**Search among crystals that contain germanium for a crystal with a set Debye temperature**

Among 12 crystals that contain germanium, a crystal with a Debye temperature of 471.6 K, within 20.0 K, is sought. Candidates are calculated one after the other with SevenNet-0 in SevenNet 0.13.0. Each candidate is listed below with its mean atomic mass, which was known beforehand.

```
candidate    structure  mean atomic mass (u)
PtIrGe2         Pmn2_1                   133
IrRuSiGe        Pmn2_1                    99
Mg3In2GeO8          Cm                    36
Si2GeSn3S12         P1                    48
LiAlSiGeO6          C2                    23
Mg2ZrGeO6           R3                    31
NiRuSiGe            Pm                    65
GeSn3F8             C2                    48
Li8GePbO8         Amm2                    26
Si2GeSn3N8          Pm                    43
ZnGeAs2            R3m                    72
CoPt3Si3Ge          Pm                   100
```

For crystals that contain germanium, it is known from earlier results that a higher mean atomic mass mostly goes with a lower Debye temperature. Candidates are chosen with this in mind.

A first calculation was made for Si2GeSn3N8, giving 409.7 K. To bring the result up, a candidate with a lower mean atomic mass is needed. The next calculation is for Mg2ZrGeO6, with a mean atomic mass of 31 u, and gives 578.2 K. A linear estimate from the last two results places the target near a mean atomic mass of 39 u. The closest remaining candidate is Mg3In2GeO8, at 36 u, for which 473.1 K was obtained. Since this crystal meets the target, it is taken as the result of the search, which required three runs.